For MnCo2Si (Heusler), the aim was to find the shear strain between [110] and [001] at which the mean nearest-neighbour distance reaches 2.326 Å, to within 0.004 Å. The calculations were made with AM05 in SIESTA 5.4.2. Only the settings 0, +2.25, +4.5 and +6.75 % can be run, and no values in between.

The first run, at +2.25 %, gave 2.380 Å. Since the value was too high and the direction was not yet known, I made a second run at +4.5 %, obtaining 2.353 Å. Drawing a straight line through the last two results, one arrives at about +6.8 %. The closest setting available is +6.75 %, and it gave 2.325 Å. As this is within the tolerance, no further runs were needed. The search took three runs in total.